The aim is a uniaxial stress of 2.2 GPa (tolerance 0.2 GPa) for SiO2 (C2), to be reached by adjusting the strain along [100] under uniaxial stress. All runs are carried out with UPET 0.3.1 at the PET-OMat-S level. The available settings are restricted to -2, -1, +1 and +2 %.

The first run, at +1 %, gives 1.1 GPa. The current value being too low, the next setting is taken on the side indicated by the fact that more stretching needs more tensile stress. At +2 %, 2.2 GPa is found. The tolerance is met, and no further runs are needed. In all, two runs were made.